The task: find one of 11 crystals of space group P-4m2 that contain oxygen whose density is 7.821 g/cm³, within 0.200 g/cm³. We calculate candidates one by one with LDA in VASP.

We already know the mean atomic mass for each candidate:

\begin{tabular}{lr}
\hline
candidate & mean atomic mass (u) \\
\hline
LuTaO4 & 69.99 \\
Hf4TiWSi2O16 & 52.41 \\
LaNbO4 & 49.30 \\
LaTaO4 & 63.98 \\
Hf3NbO8 & 63.03 \\
YNbO4 & 40.97 \\
ZrHf3O8 & 62.89 \\
MgZn2CdO4 & 41.43 \\
NbGaO4 & 37.77 \\
Hf4TiSi2SnO16 & 49.70 \\
ScTaO4 & 48.32 \\
\hline
\end{tabular}

We draw on earlier results for crystals of space group P-4m2 that contain oxygen. In these, a higher mean atomic mass mostly means a higher density. That steers the choice.

We start with Hf3NbO8. The result is 10.062 g/cm³. We need a lower value, so we move to a lower mean atomic mass. LaNbO4 has 49.30 u and gives 6.732 g/cm³. A straight line through the two latest results points to a mean atomic mass near 53.79 u. The remaining candidate closest to this is Hf4TiWSi2O16 (52.41 u). The calculation yields 7.721 g/cm³. This crystal meets the target. No further calculation is needed.